Which of 13 crystals with the Heusler structure that contain copper has a product of resistivity and mean free path of 13.49 ×10⁻¹⁶ Ω m² within 0.30 ×10⁻¹⁶ Ω m²? The product of resistivity and mean free path is calculated with r2SCAN in the unnamed plane-wave code, one candidate at a time. From earlier calculations, the candidates have the following volumes per atom.

```
candidate  volume per atom (Å³)
Al2NiCu                   12.25
Al2CuIr                   13.31
Hf2AlCu                   17.66
HfInCu2                   16.00
YInCu2                    17.94
Al2CuRh                   13.15
ScInCu2                   16.09
ZrAlCu2                   14.92
AlCuRu2                   12.97
MgScCu2                   15.98
AlCu2Pt                   13.08
TaCuRu2                   14.16
Ti2CuMo                   14.87
```

Previous results for crystals with the Heusler structure that contain copper link a larger volume per atom mostly to a larger product of resistivity and mean free path, and the choice is based on this.

1. For the first candidate, TaCuRu2, the product of resistivity and mean free path is 6.59 ×10⁻¹⁶ Ω m².
2. Since the result is too low, we turn to a larger volume per atom and take ScInCu2 (16.09 Å³). It gives 13.37 ×10⁻¹⁶ Ω m².

This result is within tolerance of the target, so this is the crystal sought.